Which of 11 crystals that contain nitrogen has a band gap of 4.21 eV, within 0.10 eV? We calculate the band gap for one candidate at a time, with PBEsol in Quantum ESPRESSO 7.5. The atom positions and cell shapes come from an earlier relaxation with rev-vdW-DF2.

Here are the candidates with their mean atomic mass, which is already known.

| candidate | mean atomic mass (u) |
|---|---|
| BN (P-6m2) | 12 |
| BN (Fmm2) | 12 |
| B7SbN8 (Amm2) | 19 |
| Ta4WN4Cl4 (P3m1) | 85 |
| AlBN2 (Pmmn) | 16 |
| AlB5P2N4 (Cm) | 17 |
| BSbN2 (Pmmn) | 40 |
| AlBN2 (Pmma) | 16 |
| InB7N8 (Amm2) | 19 |
| B3SbN4 (Pmm2) | 26 |
| AlPN2 (Pmma) | 21 |

A rule of thumb guides the next pick. In earlier results for crystals that contain nitrogen, those with a higher mean atomic mass mostly have a smaller band gap.

The first candidate is InB7N8. Its band gap comes out at 0.33 eV.

That falls short. Next is BN (P-6m2), whose mean atomic mass is lower at 12 u. The calculation yields 4.24 eV.

That is close enough to 4.21 eV. The search among the crystals ends here.